Finding the pressure at which GeSnO4 (Cmmm) reaches a target minimum direct gap

Question: at which pressure does the minimum direct gap of GeSnO4 (Cmmm) reach 1.23 eV, within 0.02 eV? Calculations with PBEsol in VASP answer it. Runs are possible only at 0, 2.5, 5 and 7.5 GPa.

At 0 GPa, the first result is 0.93 eV. The first run uses the setting at one end of the range and gives a value that is too low. Only settings on one side remain, so 2.5 GPa comes next. It gives 1.06 eV. A straight line through the last two runs reaches the target near 5.8 GPa. The nearest available setting is 5 GPa, which gives 1.19 eV. The last step went the right way but not far enough, so the next run goes on to 7.5 GPa. It gives 1.31 eV. 5 GPa and 7.5 GPa sit next to each other in the list of settings. Their results enclose 1.23 eV, but each misses it by more than the tolerance. The search stops here with 5 GPa as the closest, at 1.19 eV. A straight line between the two points crosses the target near 5.8 GPa.